For BP (zinc blende), we search for the volume per atom that brings the pressure to -6.0 GPa. A result within 1.0 GPa counts as a match. The method is HF, and the program is VASP. Only the following settings are possible for the runs: 10.981, 11.214, 11.448, 11.682, 11.915 and 12.383 Å³.

The first result, at 11.214 Å³, is 12.2 GPa.

The result was too high, so the setting had to change. From physics, a smaller volume means a higher pressure. This points to 11.915 Å³, which gave 0.2 GPa.

We draw a straight line through the last two results. It meets the target at about 12.28 Å³. So we run at 12.383 Å³, the closest available setting, and get -6.2 GPa.

So the target of -6.0 GPa is met within the tolerance. It took three runs.